The aim here is to find the share of Hg replaced by Cd at which the lattice parameter a of ZnHgTeSe (P3m1) reaches 4.2196 Å within 0.0020 Å, using Stillinger-Weber calculations in LAMMPS 22 Jul 2025. Runs are available at 0, 33.3, 66.7 and 100 % and at no other settings, which means the setting in question can only be one of these.

A first calculation at 33.3 % yields 4.2368 Å. Since the value is too high and one run cannot indicate the direction, a second calculation is carried out at 0 %, with a result of 4.2203 Å. Since the value is within the tolerance, the search ends at this run, having used two runs in total.